Among 10 iodine-doped crystals that contain selenium, which one reaches a substitution energy of 0.73 eV, within 0.03 eV? Calculations with PBEsol in VASP go through them one at a time.

For every candidate, earlier calculations provide the distance to the site's neighbours, listed below.

```
candidate     crystal structure                     defect  mean distance to neighbours (Å)
Cd3TeSeS                   P3m1  I-doped, cell of 24 atoms                             2.99
Cd3Te2Se                   P3m1  I-doped, cell of 36 atoms                             3.06
Hg2SeS                     P3m1  I-doped, cell of 36 atoms                             3.03
Sb4Te3Se3                   P-1  I-doped, cell of 30 atoms                             3.17
SbAs3Te5Se                   P1  I-doped, cell of 30 atoms                             3.14
MgSe2                      Pa-3  I-doped, cell of 24 atoms                             2.85
In4SeS3                      Pm  I-doped, cell of 32 atoms                             3.03
MnSe                       R-3m  I-doped, cell of 28 atoms                             2.94
GeSnTeSe                    R3m  I-doped, cell of 28 atoms                             3.11
Bi2Sb2Te3Se3               C2/m  I-doped, cell of 30 atoms                             3.19
```

Among iodine-doped crystals that contain selenium, a larger distance to the site's neighbours has mostly gone with a lower substitution energy in earlier results. That is used here to pick candidates.

First up is I-doped GeSnTeSe, which gives 0.31 eV. Below target. Next is I-doped Cd3TeSeS, chosen for its smaller distance to the site's neighbours (2.99 Å), and it gives 0.14 eV. Contrary to the rule of thumb, I-doped Cd3TeSeS moved the result away from the target. Other factors besides distance to the site's neighbours are at work, so the search continues. Since the value falls short, we turn to I-doped MgSe2, with a smaller distance to the site's neighbours of 2.85 Å. The result is 0.71 eV. That matches 0.73 eV closely enough, so this crystal is the one.